The question considered is which biaxial strain in the (100) plane brings the density of Si4GeC5 (Cm) to 3.592 g/cm³, with a tolerance of 0.010 g/cm³. It is answered by PET-OMat-S calculations in UPET. Calculations are available only at the following settings: 0, +1.5, +3 and +4.5 %.

A first calculation at 0 % gives 3.669 g/cm³. As stretching a crystal usually lowers its density, and the value obtained so far was too high, the search continued with +3 %. The result was 3.504 g/cm³. A linear estimate from the last two results places the target near +1.4 %. The closest setting, +1.5 %, gives 3.587 g/cm³. The result is close enough to 3.592 g/cm³, so no further runs are needed. The search took three runs.